To find which of 11 films with (11-20) faces reaches a surface energy of 2.027 J/m² (within 0.060 J/m²), I calculated candidates one after the other using r2SCAN in the unnamed code.

I have listed the mean nearest-neighbour distance for every candidate below, as known from earlier calculations.

```
candidate          crystal structure    film  mean nearest-neighbour distance (Å)
MgZnSe2(11-20)                  P3m1  10.4 Å                               2.4498
Si3C(11-20)                      R3m   9.9 Å                               1.9939
NaNbO3(11-20)                    R3c   5.5 Å                               1.9685
WO3(11-20)                    P6/mmm  12.4 Å                               1.8955
Zn3Hg2SeS4(11-20)                R3m   5.9 Å                               2.3469
YNbBe2Si2(11-20)               P-3m1   3.7 Å                               2.3571
ZnInAsSe(11-20)                  R3m  12.5 Å                               2.4795
Li2SnN2(11-20)                 P-3m1   8.1 Å                               2.0579
In4AsP3(11-20)                  P3m1  10.5 Å                               2.5437
MoSiC2(11-20)                   P3m1   4.7 Å                               1.8598
InB3Sb2P2(11-20)                 R3m   7.4 Å                               2.1111
```

For films with (11-20) faces, previous results suggest that the mean nearest-neighbour distance and the surface energy mostly move in opposite directions. Candidates with a larger mean nearest-neighbour distance should therefore have a lower surface energy, and I chose on that basis.

The first candidate was In4AsP3(11-20), and its surface energy came out as 0.600 J/m². With the result too low, NaNbO3(11-20) came next because of its smaller mean nearest-neighbour distance (1.9685 Å). It gave 0.843 J/m². The value was below the target. Going to a smaller mean nearest-neighbour distance meant MoSiC2(11-20), at 1.8598 Å, which gave 2.024 J/m². This one fits, and the search ended after three runs.